Using HSE06 in VASP, we search for the thickness of a film with (110) faces that gives CdSe (zinc blende) a band gap of 2.003 eV, within 0.020 eV. All structures used here had first been relaxed with PBE. Calculations were possible only at 6.6, 8.7, 10.9 and 13.1 Å.

The first run, at 6.6 Å, gives 2.344 eV. With the first run at an extreme setting and its value too high, every remaining setting lies on one side of it. Of these, we take 8.7 Å next, and it gives 2.231 eV. Still short of the target after a step in the right direction, we move on to 10.9 Å and get 2.090 eV. The last step went the right way but not far enough, so we go further, to 13.1 Å. It gives 1.997 eV. That is close enough to the target of 2.003 eV, and the search stops after four runs.